Calculations with PET-OMat-S+D3(BJ) in UPET 0.3.1 are used to identify which of 9 crystals that contain aluminium has a maximum zone-centre phonon frequency without LO shift of 512.3 cm⁻¹, within 20.0 cm⁻¹. The candidates are treated one at a time.

The volume per atom of each candidate is known from earlier calculations and is listed below.

| candidate | structure | volume per atom (Å³) |
|---|---|---|
| Al3Se2S | Cm | 23.55 |
| Al6TeO12 | R-3 | 9.19 |
| AlIn2As3 | Imm2 | 26.42 |
| LiAl5S8 | F-43m | 17.50 |
| Al4AsP3 | P-4m2 | 20.85 |
| AlB5P3N3 | C2 | 14.62 |
| AlGa4In3Te8 | P3m1 | 31.79 |
| Al5AgS8 | F-43m | 18.18 |
| Al5As2P3 | R3m | 21.22 |

The choice is guided by earlier results for crystals that contain aluminium, in which those with a larger volume per atom mostly have a lower maximum zone-centre phonon frequency without LO shift.

Starting with AlGa4In3Te8, the calculation gives a maximum zone-centre phonon frequency without LO shift of 371.1 cm⁻¹. With the value too low, Al3Se2S is chosen next for its smaller volume per atom of 23.55 Å³. Its result is 469.3 cm⁻¹. A straight line through the last two results puts the target at a volume per atom of about 19.94 Å³. Of those left, Al4AsP3 comes nearest (20.85 Å³), and it gives 468.0 cm⁻¹. The value obtained for Al4AsP3 departs from the target rather than approaching it. This shows that the volume per atom is not the only relevant factor, and further candidates are considered. As the value falls short of the target, the next candidate is chosen with a smaller volume per atom. This is LiAl5S8 (17.50 Å³), which yields 517.3 cm⁻¹. This crystal is therefore the one sought, and the search ends.